Our target is a formation energy of -0.4207 eV/atom, with a tolerance of 0.1000 eV/atom, somewhere among 13 crystals of space group C222. We calculate the candidates one by one with PBEsol in CP2K 2026.2.

Earlier calculations have already provided the mean nearest-neighbour distance of these candidates. They are listed here.

| candidate | mean nearest-neighbour distance (Å) |
|---|---|
| CdHg2S3 | 2.543 |
| Ga4CdNiBi4 | 2.736 |
| HfTi2VSi8 | 2.512 |
| Al8Cu3Ag | 2.549 |
| CdHg2Se3 | 2.661 |
| AlSi2Se6 | 2.313 |
| HfTi2O6 | 1.819 |
| Si2SnO6 | 1.656 |
| Hf3SnO8 | 2.046 |
| Sc2TaNbO8 | 1.982 |
| Si2GeS6 | 2.161 |
| TiSi2O6 | 1.643 |
| Ti2VWSi8 | 2.496 |

To choose the next candidate, the workflow relies on earlier results for crystals of space group C222: in these, a larger mean nearest-neighbour distance mostly comes with a higher formation energy. First up is Sc2TaNbO8, with a result of -3.2157 eV/atom. The target lies above this result, so the search continues with Ga4CdNiBi4, which has a larger mean nearest-neighbour distance of 2.736 Å. It yields 0.1333 eV/atom. From a straight line through the last two points, the target should lie near a mean nearest-neighbour distance of 2.611 Å. Among the remaining candidates, CdHg2Se3 (2.661 Å) is closest, and it yields -0.3123 eV/atom. A linear estimate based on the last two results points to a mean nearest-neighbour distance of about 2.643 Å. The nearest candidate still available is Al8Cu3Ag, with 2.549 Å. It gives -0.1107 eV/atom. With Al8Cu3Ag, the value moved away from the target instead of toward it. The mean nearest-neighbour distance alone does not decide the outcome, and we continue. Since the value is too high, we pick HfTi2VSi8, whose mean nearest-neighbour distance is smaller at 2.512 Å. The calculation gives -0.6347 eV/atom. Since the value is too low, we pick CdHg2S3, whose mean nearest-neighbour distance is larger at 2.543 Å. The calculation gives -0.3620 eV/atom. Since this matches -0.4207 eV/atom within the tolerance, the search ends with this crystal.